14 crystals of space group R3m are candidates. Goal: minimum optical phonon frequency 19.9 cm⁻¹ within 3.0 cm⁻¹. The minimum optical phonon frequency of each is computed in turn with PET-OMAD-S in UPET 0.3.1. For each candidate, the mean nearest-neighbour distance is already available from earlier calculations. Values are listed below.

| candidate | mean nearest-neighbour distance (Å) |
|---|---|
| LuScPt2Bi2 | 2.7933 |
| ZnCd4Te5 | 2.7565 |
| Ge11Pb3 | 2.5286 |
| ZnCuSe2 | 2.3753 |
| Ga2In5As7 | 2.5632 |
| Si7Sn3 | 2.4152 |
| Mg6HgTe7 | 2.7896 |
| GaBN2 | 1.6490 |
| Al4Sb3As | 2.5854 |
| BeCdSeS | 2.2273 |
| Al2BiAs | 2.5385 |
| In5Sb4P | 2.7338 |
| In3BAs2P2 | 2.3556 |
| ScZnAlO4 | 1.9262 |

Earlier results for crystals of space group R3m show that those with a larger mean nearest-neighbour distance mostly have a lower minimum optical phonon frequency. This guides the choice of candidates.

ZnCuSe2 is calculated first: 51.9 cm⁻¹. Too high. Next is Ge11Pb3, with the larger mean nearest-neighbour distance of 2.5286 Å, giving 19.1 cm⁻¹. With a target of 19.9 cm⁻¹, this crystal meets the criterion, and no further crystals are needed.